This section searches 9 crystals of space group Pmmn that contain platinum for one with a mean nearest-neighbour distance of 2.5653 Å to within 0.0100 Å, calculating the mean nearest-neighbour distance of each candidate in turn with PBEsol in VASP 6.6.1.

Known mean atomic mass of the candidates:

| candidate | mean atomic mass (u) |
|---|---|
| AgPt | 151.5 |
| CuPt | 129.3 |
| GaPt2Bi | 167.2 |
| PtRu5 | 116.7 |
| TaPt3 | 191.5 |
| PtSi | 111.6 |
| InPtSn | 142.9 |
| PtIr3 | 192.9 |
| NiPt | 126.9 |

The selection uses a trend seen in earlier results for crystals of space group Pmmn that contain platinum: a higher mean atomic mass mostly comes with a larger mean nearest-neighbour distance. PtSi is taken first. Result: 2.4233 Å. Below target, so the next choice is AgPt, with a higher mean atomic mass of 151.5 u. It yields 2.7572 Å. Linear estimate from the last two points: target at a mean atomic mass of about 128.6 u. Closest remaining candidate: CuPt, at 129.3 u. Result: 2.5610 Å. This crystal satisfies the tolerance for the target value 2.5653 Å, which ends the search after three runs.